The goal here is to find the strain along [001] under uniaxial stress at which SiC (zinc blende) has a band gap of 1.572 eV, within 0.010 eV. We answer this with SCAN, using VASP 6.6.1. You may choose only among -1.5, -1, -0.5 and 0 %, since no other settings can be run.

The first run, at -0.5 %, gives 1.639 eV. We are above the target, but one run cannot tell us the direction. A second run at -1.5 % gives 1.498 eV. A linear estimate from the last two runs puts the target near -0.98 %. The nearest setting we can use is -1 %. It gives 1.568 eV. Since this is close enough to 1.572 eV, the search is complete.